**Search over biaxial strain in its plane for a set electron affinity in As2Te3 (single layer)**

Aim: find the biaxial strain in its plane at which As2Te3 (single layer) has an electron affinity of 3.95 eV, within 0.02 eV. The runs use r2SCAN+D3(BJ) in GPAW. The geometries used here come from an earlier relaxation with PBEsol. For reference, the available settings are -0.8, 0, +0.8 and +1.6 %, and no others.

Starting at 0 %, the result is 4.07 eV. Too high so far. A second run at +1.6 % is needed to see which way to move. Result: 4.29 eV. The last two runs, joined by a straight line, point to roughly -0.87 %. Running at -0.8 %, the nearest available, gives 3.96 eV. This meets the target of 3.95 eV to within the tolerance, and the search ends.